**Searching crystals that contain gallium for a set effective electron mass**

Which of 11 crystals that contain gallium had an effective electron mass of 0.59 mₑ, within 0.02 mₑ? We calculated one candidate after another with r2SCAN in GPAW. Before these calculations, the crystal structures were relaxed with PBEsol. The band gap of each candidate was known from earlier calculations:

```json
[
  {"candidate": "YGa4BN6", "structure": "P3m1", "band gap (eV)": 1.958},
  {"candidate": "AlGa7Sb2As5P", "structure": "Pm", "band gap (eV)": 0.495},
  {"candidate": "NaGaSe2", "structure": "I-42d", "band gap (eV)": 2.407},
  {"candidate": "Ga2InP3", "structure": "I-4m2", "band gap (eV)": 1.697},
  {"candidate": "LaGaO3", "structure": "cubic perovskite", "band gap (eV)": 3.906},
  {"candidate": "GaIn3P4", "structure": "R3m", "band gap (eV)": 0.936},
  {"candidate": "AlGa2N3", "structure": "P3m1", "band gap (eV)": 2.968},
  {"candidate": "GaInN2", "structure": "R3m", "band gap (eV)": 0.559},
  {"candidate": "Ga3In2P5", "structure": "C2", "band gap (eV)": 1.822},
  {"candidate": "AlGaCu2O4", "structure": "P-3m1", "band gap (eV)": 1.683},
  {"candidate": "GaBP2", "structure": "R3m", "band gap (eV)": 0.624}
]
```

Earlier results for crystals that contain gallium showed that those with a larger band gap mostly had a larger effective electron mass, and this guided the choice. The first candidate was GaIn3P4, with an effective electron mass of 0.11 mₑ. Too low: the next choice was LaGaO3, whose band gap was larger at 3.906 eV. The result was 0.58 mₑ. With this result the crystal was identified, and the search was complete.